Among 11 films that contain gallium, we look for one with an ionisation energy of 5.228 eV, within 0.040 eV. We calculate candidates one by one with AM05 in SIESTA. The calculations start from crystal structures that PBEsol has already relaxed. From earlier calculations, each candidate has the following band gap:

| candidate | crystal structure | film | band gap (eV) |
|---|---|---|---|
| GaCuTeS(11-20) | R3m | 4.0 Å | 1.8 |
| Al2GaIn2As5(11-20) | R3m | 4.1 Å | 1.8 |
| Ga3P2N(10-10) | – | 10 Å, N at the surface | 0.9 |
| GaInSb2(11-20) | P3m1 | 8.9 Å | 1.0 |
| GaInS3(010) | Cc | 10.0 Å | 0.6 |
| GaIn2As3(100) | Imm2 | 8.4 Å | 1.1 |
| AlGaInSb3(100) | Imm2 | 8.9 Å | 0.7 |
| GaIn2Sb3(11-20) | P3m1 | 6.8 Å | 0.2 |
| Ga2O3(0001) | R-3c | 9.0 Å | 2.9 |
| Ga3AsP2(10-10) | – | 10 Å, As at the surface | 1.0 |
| Ga3In2As5(100) | C2 | 18.5 Å | 1.0 |

The choice follows a trend seen in earlier results for films that contain gallium. Those with a larger band gap mostly have a higher ionisation energy. We begin the search with GaInSb2(11-20) and obtain 4.622 eV. That is too low, so we turn to a crystal with a larger band gap: GaCuTeS(11-20), with 1.8 eV. It gives 5.243 eV. So this is the crystal we want. The search takes two runs in total.